The question is which of 12 crystals that contain copper reaches a phonon-limited resistivity at 300 K of 17.06 μΩ cm, give or take 1.00 μΩ cm. Each candidate gets its own r2SCAN calculation in the unnamed code. The table below collects the Drude plasma energy of the candidates, as found in earlier calculations.

```
candidate    structure  Drude plasma energy (eV)
ZrCu2Si2        I4/mmm                       2.9
Sr2NiCuAs2       P-6m2                       3.2
Cu2SnSb          P-6m2                       7.2
BaCuSn3           I4mm                       4.7
Cu2Pd           I4/mmm                       6.7
TiCu4Ir          F-43m                       3.2
Al2CuIr         P4/mmm                       5.7
CuAu3       Cu3Au type                       7.5
Cu5Ag           P4/mmm                       8.7
CuPd2           I4/mmm                       6.3
Al3Cu           I4/mmm                      10.6
TiAlNiCu         F-43m                       3.3
```

For crystals that contain copper, a higher Drude plasma energy has mostly gone with a lower phonon-limited resistivity at 300 K in earlier results, so that's a useful guide here. Our first calculation is for Al3Cu, and it gives 4.42 μΩ cm. This is too low. A crystal with a lower Drude plasma energy is next. This is Cu5Ag, with a Drude plasma energy of 8.7 eV. It gives 2.24 μΩ cm. So Cu5Ag took us further from the target, even though Drude plasma energy said otherwise. Drude plasma energy is only a rough guide, and the search continues. Since the result is below the target, we pick CuPd2 with its lower Drude plasma energy of 6.3 eV. That gives 5.36 μΩ cm. Since the result is below the target, we pick BaCuSn3 with its lower Drude plasma energy of 4.7 eV. That gives 16.95 μΩ cm. This crystal fits, and the search ends after four runs.